**The mean nearest-neighbour distance of Cd6SeS5 (Cm) as a function of the share of S replaced by Te**

We look for the share of S replaced by Te that brings the mean nearest-neighbour distance of Cd6SeS5 (Cm) to 2.675 Å, with a tolerance of 0.010 Å. The calculations use Stillinger-Weber as implemented in LAMMPS 22 Jul 2025. The choice is restricted to the settings 0, 20, 60, 80 and 100 %, since runs are possible at these values only.

At 20 %, the starting point, the result is 2.558 Å. That falls short of the target, but with one point we cannot say which way to move. A run at 0 % gives 2.532 Å. We went the wrong way, so the next run goes to 60 % instead. It gives 2.618 Å.

A linear estimate through the two most recent results points to about 100 %. At 100 %, the nearest setting available, we get 2.743 Å. A straight line through the last two runs reaches the target at about 78 %. The nearest available setting is 80 %, which gives 2.671 Å. With the result inside the tolerance around the target of 2.675 Å, the search is complete.